Which of 10 films with (001) faces that contain oxygen has a work function of 4.200 eV, within 0.090 eV? To find out, we calculate the work function with PBEsol in SIESTA 5.4.2, one candidate at a time.

Previous calculations provide a starting point: the mean nearest-neighbour distance of each candidate, shown here.

```
candidate      crystal structure                     film  mean nearest-neighbour distance (Å)
RuO2(001)                 rutile                    7.8 Å                                 1.89
FeNiCuO3(001)                  –  13 Å, Cu at the surface                                 2.02
MoO2(001)               P4_2/mnm                    4.8 Å                                 1.87
CsO2(001)                 I4/mmm                   17.9 Å                                 1.86
Ba2MoO4(001)              I4/mmm                   13.5 Å                                 2.23
Fe2NiO3(001)                   –  13 Å, Fe at the surface                                 2.06
Sr2CuO3(001)                Immm                   18.8 Å                                 2.13
SrNiO2(001)                 Cmcm                    3.7 Å                                 1.97
Sr2CuO4(001)              I4/mmm                   18.3 Å                                 2.09
Sr2CrO4(001)              I4/mmm                   12.7 Å                                 2.09
```

For films with (001) faces that contain oxygen, earlier results show that mean nearest-neighbour distance and work function tend to move in opposite directions: a larger mean nearest-neighbour distance mostly means a smaller work function. We use this to pick the next candidate.

The first candidate is Ba2MoO4(001), with a work function of 0.636 eV. That falls short of the target, which points to a smaller mean nearest-neighbour distance. The choice is RuO2(001), with a mean nearest-neighbour distance of 1.89 Å, and it comes out at 4.200 eV. This is the crystal we were looking for.